I looked for the strain along [100] under uniaxial stress at which TaNO (P2_1/c) has a band gap of 2.055 eV, allowing 0.006 eV either way, using PBE in VASP. Please keep in mind that the runs are restricted to 0, +1, +2 and +3 %.

A first run at +2 % gave a value of 2.014 eV.

Since the value was too low and the direction was not yet known, I made a second run at 0 %, obtaining 1.924 eV.

A linear estimate from the last two runs places the target at about +2.9 %. I ran the nearest available setting, +3 %, and obtained 2.054 eV.

With this result the target is met within the tolerance, after three runs.

Below is a table of all the runs mentioned, kept in their original order.

```
strain (%)  band gap (eV)
2                   2.014
0                   1.924
3                   2.054
```